**Finding the biaxial strain in the (0001) plane that gives Si2Ge5Sn (R3m) a set strain normal to the plane**

For Si2Ge5Sn (R3m), we search for the biaxial strain in the (0001) plane that brings the strain normal to the plane to -0.930 %. A result within 0.100 % counts as a match. The method is GFN1-xTB, and the program is tblite 0.8.0. Only the following settings are possible for the runs: -1.5, -0.75, +0.75 and +1.5 %.

We start at -0.75 %. The result is 0.528 %. The result was too high, so the setting had to change. From physics, a crystal that is stretched in a plane usually gets thinner across it. This points to +1.5 %, which gave -0.965 %. This is within the tolerance of the target, so the search ends.